Calculations with PBEsol in GPAW were used to determine the biaxial strain in the (100) plane at which the in-plane stress of CaBr2 (Pnnm) reaches 0.34 GPa, within 0.08 GPa. No settings other than -2.4, -1.2, +1.2 and +2.4 % were considered in the calculations.

First, a run at -1.2 % is performed, giving -0.40 GPa. The next run used +2.4 %, which gave 0.73 GPa. This setting was chosen on the side indicated by physics, since more stretching needs more tensile stress and the preceding value was too low.

A straight line through the last two runs reaches the target at about +1.2 %. The nearest available setting is +1.2 %, which gives 0.38 GPa. The target of 0.34 GPa is met at +1.2 %, with 0.38 GPa, after three runs.